**Searching crystals of space group I4/mmm for a wanted minimum direct gap**

The target was a minimum direct gap of 3.1 eV, within 0.1 eV. The candidates were 12 crystals of space group I4/mmm. I calculated one at a time, with r2SCAN in the unnamed code. The structures were relaxed first, with PBEsol. These calculations used them as they were.

For guidance I used the mean atomic mass, which is known for all of them:

```
candidate    mean atomic mass (u)
Sr2ZnH6                        27
In2Pb3O5F2                     81
Ca4Bi2O                        85
Ba3In2O6                       67
Tl2Pb3O5F2                     96
BaMn2As2                       79
Zr2Pb3Se7                     113
Ba2ZnH6                        38
Ba2Zn3As2O2                    73
BaMn2Bi2                      133
Ba2Ca3As2O2                    64
BaMn2Sb2                       98
```

Earlier results for crystals of space group I4/mmm show that those with a higher mean atomic mass mostly have a smaller minimum direct gap. I used that to pick the next candidate.

The first candidate was Ba2Ca3As2O2. Its minimum direct gap came out at 1.5 eV. That falls short. A crystal with a lower mean atomic mass should help, so I ran Sr2ZnH6, whose mean atomic mass is 27 u. It gave 3.1 eV. This one fits, so I stopped here.